Finding the strain along [100] under uniaxial stress that gives ZrHfTi2O8 (Cmm2) the wanted effective hole mass

Using PBEsol in VASP, I searched for the strain along [100] under uniaxial stress at which the effective hole mass of ZrHfTi2O8 (Cmm2) equals 2.273 mₑ, within a tolerance of 0.020 mₑ. Please keep in mind that the runs are restricted to -1, -0.5, 0, +0.5 and +1 %.

At 0 %, the first calculation gave 2.357 mₑ. This value is too high. As one run does not show which way to go, I tried -1 % next, which gave 2.226 mₑ. A linear estimate based on the last two runs gives about -0.64 %, so I took the nearest available setting, -0.5 %. It gave 2.282 mₑ. As this is within the tolerance, no further runs were needed. The search took three runs in total.